Calculations with AM05 in VASP are used to find at which biaxial strain in the (11-20) plane the density of KNbO3 (R3m) equals 4.44 g/cm³, within 0.01 g/cm³. Calculations are available only at -2, -1, 0, +1 and +2 %.

A first run at 0 % yields 4.52 g/cm³.

The value found up to this point is too high. Stretching a crystal usually lowers its density, so the search moves to +2 %, where the result is 4.40 g/cm³.

On a straight line through the last two runs, the target falls at roughly +1.3 %. The next run is therefore at +1 %, which gives 4.46 g/cm³.

The search ends without a match. Between +1 % and +2 %, two adjacent settings, the result crosses the target of 4.44 g/cm³, although neither comes within the tolerance. Of the two, +1 % comes closest with 4.46 g/cm³. Interpolating linearly gives a setting of about +1.3 %.